**Matching a wanted formation energy within a set of crystals of three elements**

The question is which of 10 crystals of three elements has a formation energy of -2.862 eV/atom, within 0.100 eV/atom. We calculate the formation energy one candidate at a time, with PBEsol in CP2K.

The mean atomic mass is already known for each candidate, as listed below.

| candidate | mean atomic mass (u) |
|---|---|
| Ca4IBr7 (Cm) | 70.55 |
| GeSnO4 (I-4m2) | 42.56 |
| Al6WO12 (R-3) | 28.30 |
| ZrWC2 (P-6m2) | 74.77 |
| Ta2VAl9 (Fmmm) | 54.64 |
| LaLuSe3 (C2/m) | 110.16 |
| ZrSiO4 (F222) | 30.55 |
| KMgF3 (cubic perovskite) | 24.08 |
| Ti2N2O (Cmc2_1) | 27.95 |
| LiTi2Te4 (spinel) | 87.58 |

We are guided by earlier results for crystals of three elements, in which those with a higher mean atomic mass mostly show a higher formation energy. We start with KMgF3, which gives -3.247 eV/atom. The result falls short of the target. Next comes ZrSiO4, with a higher mean atomic mass of 30.55 u, and it gives -2.915 eV/atom. So this is the crystal in question, and no further candidates need to be checked.